The biaxial strain in the (0001) plane at which the volume per atom of LaFe3B4O12 (R32) reaches 10.267 Å³, within 0.010 Å³, was determined from r2SCAN calculations performed with VASP 6.6.1. No runs are possible at settings other than -0.75, 0, +0.75 and +1.5 %.

The search was started at +1.5 %, where 10.393 Å³ was found. The value obtained so far was too high. Since stretching a crystal usually gives it more volume, the search moved to +0.75 %, which gave 10.326 Å³. A linear estimate from the previous two runs suggests +0.09 %. Accordingly, 0 % was chosen as the nearest available setting, yielding 10.261 Å³. This is within the tolerance, and the search was therefore ended.